Among 8 crystals that contain boron, the task is to find one with a band gap of 1.0 eV, within 0.1 eV. The band gap is calculated with PBEsol in PySCF 2.15.1, one candidate at a time. Structural relaxation was done in advance with r2SCAN, and these calculations start from the relaxed structures. Below is a table of the candidates and their known mean atomic mass.

```
candidate,structure,mean atomic mass (u)
AlBN2,P3m1,16
Hf3B2,P4/mbm,111
AlB2PN2,P3m1,18
NbMoB4,P6/mmm,39
MoB2,P6/mmm,39
B3AsP2,P3m1,28
InBN2,P-4m2,38
BN,zinc blende,12
```

Earlier results for crystals that contain boron show that those with a higher mean atomic mass mostly have a smaller band gap. This guides the choice of candidates.

A first calculation for InBN2 gives a band gap of 0.8 eV.

Since the value is too low, the next choice is B3AsP2, with a lower mean atomic mass of 28 u. The result is 1.0 eV.

This is the crystal the search was looking for.